Among 13 films with (110) faces, which one reaches an electron affinity of 5.257 eV within 0.100 eV? PBE calculations in VASP test one candidate at a time. All structures come from an earlier relaxation with PBEsol. Each candidate's band gap, as found in earlier calculations, appears in the table below.

| candidate | crystal structure | film | band gap (eV) |
|---|---|---|---|
| LiAlF4(110) | – | 9 Å, F at the surface | 6.69 |
| Sc3In2N5(110) | C2/m | 9.1 Å | 0.74 |
| SnSeS(110) | Imma | 10.6 Å | 0.57 |
| AlP(110) | – | 10 Å, P at the surface | 1.00 |
| BP(110) | zinc blende | 11.2 Å | 0.23 |
| PbTe(110) | rock salt | 11.5 Å | 0.27 |
| InAs(110) | zinc blende | 4.3 Å | 1.54 |
| Mg3Zn2O5(110) | I4/mmm | 4.2 Å | 2.15 |
| Ba3Sr2S5(110) | – | 11 Å, Sr at the surface | 1.65 |
| CuCl(110) | zinc blende | 13.1 Å | 1.17 |
| Cu4SeO(110) | P-43m | 6.6 Å | 0.61 |
| Ba3Pb2S5(110) | – | 11 Å, Pb at the surface | 0.63 |
| HfTiO4(110) | C2/m | 10.9 Å | 3.27 |

The search is guided by a trend seen in earlier results for films with (110) faces: where the band gap is larger, the electron affinity is mostly smaller.

For the first candidate, Ba3Sr2S5(110), the electron affinity comes out as 2.442 eV. Since the value lies below the target, BP(110) is chosen next for its smaller band gap of 0.23 eV. It yields 5.306 eV. This is the crystal that was looked for, and the search stops here.